**Pressure and the mean nearest-neighbour distance of CdSe (zinc blende)**

At which pressure does the mean nearest-neighbour distance of CdSe (zinc blende) reach 2.57 Å, within 0.01 Å? Calculations with PBEsol in Quantum ESPRESSO 7.5 answer this question. At present, runs can be set up at 0, 1.5, 3 and 4.5 GPa only.

With the first setting, 0 GPa, the value is 2.64 Å. So far the value is too high. Since pressure usually brings the atoms closer together, the next setting lies on the side that corrects this, and 1.5 GPa gives 2.61 Å. Drawing a straight line through the last two results puts the target near 3.5 GPa, so the next run is at 3 GPa. It gives 2.59 Å. A straight line through the last two runs reaches the target at about 4.5 GPa. The nearest available setting is 4.5 GPa, which gives 2.57 Å. With this, the search is complete after four runs.